# Which biaxial strain in the (0001) plane brings the Fermi velocity of TiTaC2 (R3m) to its target value

We have been determining, by calculation with PBE in CP2K 2026.2, which biaxial strain in the (0001) plane gives TiTaC2 (R3m) a Fermi velocity of 4.951 ×10⁵ m/s to within 0.003 ×10⁵ m/s. The set of settings we were able to run comprises -2, -1, 0, +1 and +2 % and nothing else.

The search opened with a run at 0 %, which gave 4.915 ×10⁵ m/s. That was lower than wanted, but one run could not show which way to go, so we probed at −1 % as well and found 4.943 ×10⁵ m/s. That step was in the right direction but fell short, and going on to −2 % gave 4.951 ×10⁵ m/s. That is close enough to the target of 4.951 ×10⁵ m/s, and no further runs were needed.